Which of these 15 films that contain iron reaches a net spin moment per atom of 1.82 μB, to within 0.07 μB? To find out, we run PBE calculations in VASP, one crystal after another.

Each candidate's density of states near the Fermi level is known from previous calculations and is listed below.

| candidate | crystal structure | film | DOS within 0.2 eV of the Fermi level (states/eV per atom) |
|---|---|---|---|
| FeNi2(001) | I4/mmm | 15.9 Å | 0.888 |
| Fe5Ni4Pt(110) | Pmmm | 8.4 Å | 0.910 |
| FeCoNi(100) | Imm2 | 4.9 Å | 1.237 |
| FeCo2Si(110) | Heusler | 6.0 Å | 0.751 |
| Fe3Pd(111) | Cu3Au type | 6.5 Å | 1.351 |
| Fe3Co2Pt(110) | P4/mmm | 5.9 Å | 0.895 |
| MnFeNi4Si2(110) | – | 8 Å, Fe at the surface | 0.853 |
| FeRu(110) | CsCl type | 8.4 Å | 1.526 |
| Fe4Ni3(110) | C2/m | 7.9 Å | 1.056 |
| Fe3Sb4As2(010) | – | 10 Å, As at the surface | 0.794 |
| Fe3CoNi2(010) | C2/m | 3.6 Å | 1.376 |
| FeCu4(10-11) | R-3m | 4.4 Å | 0.531 |
| Fe4Ni(001) | – | 7 Å, Fe at the surface | 1.311 |
| Fe3Co2Ni(010) | Cmmm | 11.7 Å | 0.991 |
| FeW2B2(100) | Immm | 7.9 Å | 0.567 |

Among films that contain iron, a higher density of states near the Fermi level has mostly gone with a larger net spin moment per atom in earlier results, and the search uses this to choose candidates.

To begin, we calculate Fe3Sb4As2(010) and obtain 0.49 μB. Too low, so we pick a candidate with a higher density of states near the Fermi level. Fe3CoNi2(010) has 1.376 states/eV per atom and gives 1.98 μB. The last two results, joined by a straight line, point to a density of states near the Fermi level near 1.314 states/eV per atom. Running Fe4Ni(001), whose density of states near the Fermi level of 1.311 states/eV per atom is the nearest among those left, gives 2.36 μB. The result for Fe4Ni(001) moved away from the target, against the rule of thumb, so density of states near the Fermi level is clearly not the only thing that matters. We need to come down, so we try Fe4Ni3(110), whose density of states near the Fermi level of 1.056 states/eV per atom is lower. The calculation gives 1.81 μB. This is the crystal we were looking for, and the search ends here.